**The strain along [11-20] under uniaxial stress at which WMoTe3S (P3m1) reaches the wanted density**

Our aim was to tune the strain along [11-20] under uniaxial stress until the density of WMoTe3S (P3m1) came within 0.009 g/cm³ of 8.225 g/cm³. All runs were done in VASP 6.6.1 with rev-vdW-DF2. The runs were limited to -2, -1, 0, +1 and +2 %, so no other settings were available to us.

The run at 0 % comes out at 8.255 g/cm³. Our current value is too high. From physics we expect that stretching a crystal usually lowers its density. Following that, we chose +2 %, and it gave 8.160 g/cm³. From a straight line through the last two runs we expect the target at about +0.6 %. The nearest setting is +1 %, giving 8.208 g/cm³. We could not find a setting that hits 8.225 g/cm³ within the tolerance. It sits between the results of the neighbouring settings 0 % and +1 %. Of these, +1 % comes closest with 8.208 g/cm³. Drawing a straight line between them suggests the target would be reached at about +0.6 %.

For reference, the following table collects every run described above in the order they were done.

| strain (%) | density (g/cm³) |
|---|---|
| 0 | 8.255 |
| 2 | 8.160 |
| 1 | 8.208 |